### Matching a target band gap within crystals that contain strontium

Among 12 crystals that contain strontium we look for a crystal whose band gap is 2.002 eV to within 0.100 eV. Each candidate is calculated separately with RPBE, using GPAW. Before these calculations, the structures had been relaxed with a different method, r2SCAN.

The following table gives the known mean atomic mass of every candidate.

<table>
<tr><th>candidate</th><th>structure</th><th>mean atomic mass (u)</th></tr>
<tr><td>Sr2TiO4</td><td>I4/mmm</td><td>41.01</td></tr>
<tr><td>SrSbP</td><td>P4/nmm</td><td>80.12</td></tr>
<tr><td>Sr4MgCdSi4O14</td><td>P-4</td><td>34.31</td></tr>
<tr><td>SrSn2PbO6</td><td>I-42m</td><td>62.82</td></tr>
<tr><td>Cs2Sr8Si3S5</td><td>Fmm2</td><td>67.30</td></tr>
<tr><td>Sr2BiSb2P</td><td>Imma</td><td>109.79</td></tr>
<tr><td>Sr2TiPbO6</td><td>Fm-3m</td><td>52.63</td></tr>
<tr><td>Sr2MgTeO6</td><td>Fm-3m</td><td>42.31</td></tr>
<tr><td>BaSr3Nb2Al2O12</td><td>I4mm</td><td>41.60</td></tr>
<tr><td>Ba3SrNb2O9</td><td>P6_3/mmc</td><td>55.29</td></tr>
<tr><td>Sr2CdSi2O7</td><td>P-42_1m</td><td>37.98</td></tr>
<tr><td>BaSrHfTiO6</td><td>F-43m</td><td>54.73</td></tr>
</table>

For crystals that contain strontium, earlier results suggest that a higher mean atomic mass usually comes with a smaller band gap, so the choice follows that trend.

1. The calculation for Sr2CdSi2O7, the first candidate, gives a band gap of 3.712 eV.
2. Since the value exceeds the target, we turn to a crystal with a higher mean atomic mass, Cs2Sr8Si3S5 (67.30 u). Its result is 0.000 eV.
3. From a linear estimate, the target corresponds to a mean atomic mass of roughly 51.49 u. We therefore calculate Sr2TiPbO6, whose mean atomic mass of 52.63 u is nearest to this, and obtain 2.020 eV.

With a result this close to 2.002 eV, this crystal is the one looked for, and the search is complete.